Among 14 crystals that contain zinc, which has a band gap of 1.524 eV, within 0.060 eV? To find out, we calculated the band gap of one candidate at a time with PBE+D3(BJ)+U in VASP.

We list below the mean atomic mass of all candidates, which is known beforehand.

```
candidate      structure  mean atomic mass (u)
MgZnSe2             P3m1                    62
Zn4Se3S            P-43m                    66
Mg2Zn3CdSe3S3       P31m                    58
ZnSn3O4             P4mm                    61
Li4ZnCd3As4        P-43m                    61
ZnSiN2            Pna2_1                    30
MgZn3Cd2Se6         P31m                    77
ZnHgSe2              R3m                   106
ZnSnO2              P4mm                    54
ZnCdSeS             P3m1                    72
Mg2Zn3CdSe6         P31m                    69
ZnHgS2               R3m                    83
MgZn2CdS4           P3m1                    49
MgZn3Cd2Se3S3       P31m                    65
```

Earlier results for crystals that contain zinc show that those with a higher mean atomic mass mostly have a smaller band gap. We use this to guide the choice of candidates.

The search begins with ZnCdSeS. Its band gap is 0.730 eV. This is too low, so the next candidate should have a lower mean atomic mass. We chose Mg2Zn3CdSe3S3, with a mean atomic mass of 58 u, which gives 1.531 eV. This crystal satisfies the target of 1.524 eV, which ends the search.